**The band gap of AlN (zinc blende) as a function of thickness of a film with (110) faces**

I looked for the thickness of a film with (110) faces at which AlN (zinc blende) has a band gap of 2.80 eV, allowing 0.04 eV either way, and used LDA in the unnamed code for every run. Runs can be done at 4.6, 9.2, 13.8 and 18.5 Å and at no other setting.

My first run was at 13.8 Å. It gave 2.71 eV. The value is too low, and one run alone does not show the direction. A second run at 18.5 Å gave 2.80 eV. Since this lies within the tolerance, no further runs were needed. The search took two runs in total.